At what strain along [001] under uniaxial stress does the maximum zone-centre phonon frequency without LO shift of Al2NiRh (P4/mmm) come to 377 cm⁻¹, within 1 cm⁻¹? This is settled by calculations with Quantum ESPRESSO using PBE. It should be kept in mind that the available settings are limited to -1.2, 0, +1.2 and +2.4 %.

The search begins at 0 %, where the result is 384 cm⁻¹.

The result exceeds the target, but one run alone does not reveal which way to move, so a further calculation at +1.2 % follows and gives 376 cm⁻¹.

As this result falls within the tolerance around the target of 377 cm⁻¹, the search stopped at this point.

Between the calculated settings, exactly 377 cm⁻¹ would correspond to roughly +1.05 %.